Screening crystals of space group I-4m2 for a target Fermi velocity

This search covers 12 crystals of space group I-4m2. We seek a Fermi velocity of 2.705 ×10⁵ m/s within 0.400 ×10⁵ m/s. Each candidate is calculated in turn with r2SCAN in the unnamed plane-wave code.

Earlier calculations provide the following values of volume per atom.

| candidate | volume per atom (Å³) |
|---|---|
| InNiAu2 | 16.4 |
| AlCu2Pt | 13.0 |
| GaSn | 23.1 |
| SiSn | 21.5 |
| NbAl2Ru | 15.1 |
| PdGe | 17.0 |
| Cu2AgIr | 13.7 |
| SnPb | 30.0 |
| AlCuRu2 | 13.1 |
| PtGe | 17.0 |
| TlAgTe2 | 30.0 |
| TiNbAl2 | 16.5 |

The choice follows a trend from earlier results for crystals of space group I-4m2: where the volume per atom is larger, the Fermi velocity is mostly higher.

The search begins with SnPb, which gives 12.764 ×10⁵ m/s.

Since the value is too high, we try Cu2AgIr. Its volume per atom of 13.7 Å³ is smaller. The result is 2.849 ×10⁵ m/s.

The result is close enough to 2.705 ×10⁵ m/s, so this is the crystal looked for.